Using PET-OMat-S in UPET, the bulk modulus is calculated for candidates from a set of 12 crystals of two elements, one after another, until one reaches 199 GPa within 6 GPa.

The following table summarizes the volume per atom of the candidates, as obtained in earlier calculations.

```
candidate  structure  volume per atom (Å³)
PdRu          P4/mmm                14.428
Si5Sn          I-4m2                22.622
Pd5Pt           Pmmm                15.330
NiS        NiAs type                13.329
FeNi9          P-6m2                10.886
LaCu2         P6/mmm                20.713
Si5Sn3           R3m                25.910
Ta8Cr         I4/mmm                17.579
CuIr2         P4/mmm                15.455
NbGe3          Pm-3n                17.223
GeO2          rutile                 9.759
Ni5Ir3          Cmm2                12.332
```

Earlier results for crystals of two elements show that those with a larger volume per atom mostly have a lower bulk modulus. This guides the choice of candidates.

The first calculation is made for Si5Sn and yields 75 GPa.

The value falls short of the target. The next choice is NiS, which has a smaller volume per atom of 13.329 Å³, and the calculation gives 129 GPa.

Since the result is below the target, a crystal with a smaller volume per atom is chosen next. This is GeO2, whose volume per atom is 9.759 Å³, and its result is 198 GPa.

This is close enough to the target of 199 GPa, and the search among the crystals ends here.